At which biaxial strain in the (001) plane does the mean nearest-neighbour distance of Ga5As4P (I-4) reach 2.4715 Å, give or take 0.0010 Å? Calculations with GFN1-xTB in tblite 0.8.0 can answer that. Only -1.5, -0.75, 0, +0.75 and +1.5 % are available as settings for the runs.

The first run, at -1.5 %, gives 2.4594 Å. Physics gives a clear hint here, since stretching a crystal usually moves its atoms apart. As the value so far is too low, the next step is -0.75 %, which yields 2.4654 Å. The last two runs, joined by a straight line, reach the target at roughly +0.01 %. So the next run is at 0 %, the nearest setting available, giving 2.4715 Å. This is close enough to the target of 2.4715 Å, and the search stops.